## Search among crystals of three elements for a target volume per atom

Target: a volume per atom of 14.75 Å³ (within 0.70 Å³) among 13 crystals of three elements. Candidates are calculated one at a time with PBEsol using VASP 6.6.1.

For every candidate the mean atomic mass is available beforehand:

```
candidate           mean atomic mass (u)
MnAlNi6 (P4/mmm)                    54.3
Cd2As2O7 (Fd-3m)                    44.2
LaBr2Cl (Pm)                        83.5
Zr2RuSi (P6_3/mmc)                  77.9
HfTiNi6 (P-6m2)                     72.3
NbGa10Mo (R-3)                      73.8
VCr5C4 (P-3m1)                      35.9
VSbO5 (Pm)                          36.1
Sc2Sn2O7 (Fd-3m)                    39.9
CoNi6Pd (Pmm2)                      64.7
LaSb3O9 (C222_1)                    49.9
Rb4RuS4 (P-43m)                     63.5
Na2FeO4 (Cmcm)                      23.7
```

Earlier results for crystals of three elements show that those with a higher mean atomic mass mostly have a larger volume per atom. This trend guides the choice of candidates, and it applies only to crystals of three elements.

First candidate: CoNi6Pd, giving 10.99 Å³. Below target, so a higher mean atomic mass is needed. Zr2RuSi, at 77.9 u, gives 18.36 Å³. A straight line through the last two results puts the target at a mean atomic mass of about 71.4 u. HfTiNi6 comes nearest among those left (72.3 u) and gives 11.85 Å³. The last two results, joined by a straight line, point to a mean atomic mass of about 74.8 u. Of the remaining crystals, NbGa10Mo (73.8 u) is nearest, with 15.90 Å³. No untried candidate has a mean atomic mass between 72.3 u and 73.8 u, the interval indicated by the search rule and the results obtained. The search stopped after four runs. Closest value: 15.90 Å³, for NbGa10Mo.